**A wanted effective electron mass among crystals that contain silicon: search notes**

Target: an effective electron mass of 0.445 mₑ (tolerance 0.006 mₑ) among 10 crystals that contain silicon. I run rSCAN in GPAW 26.7.0 on one candidate after another. The structures were relaxed beforehand with PBEsol, not with the method used here.

Earlier calculations give the following band gap for the candidates:

```
candidate             band gap (eV)
Si2GeO6 (C2)                  5.449
NaLiSi4N6 (Cm)                5.208
Mg4Si2GeSnO12 (P1)            3.511
ZrSiC2 (R3m)                  1.235
Si5CN8 (F-43m)                2.275
SiO2 (P3_221)                 6.488
TiSiO4 (Cmmm)                 1.524
Si3PbC4 (P3m1)                0.769
TiSiC2 (P6_3mc)               1.186
VCoSi (half-Heusler)          0.796
```

I go by a trend from earlier results for crystals that contain silicon: the ones with a larger band gap mostly also have a larger effective electron mass. I start with Si3PbC4: 0.344 mₑ. That is below the target. I move to a larger band gap and take Si5CN8 (2.275 eV), which gives 0.411 mₑ. Taking the last two results as a straight line, the target lies at a band gap near 3.039 eV, so I calculate Mg4Si2GeSnO12 (3.511 eV) next: 0.504 mₑ. No match found. I made three runs in total. The data so far and the search rule suggest the crystal should have a band gap from 2.275 eV to 3.511 eV, but every candidate left untried falls outside that range. The closest was Si5CN8 (0.411 mₑ).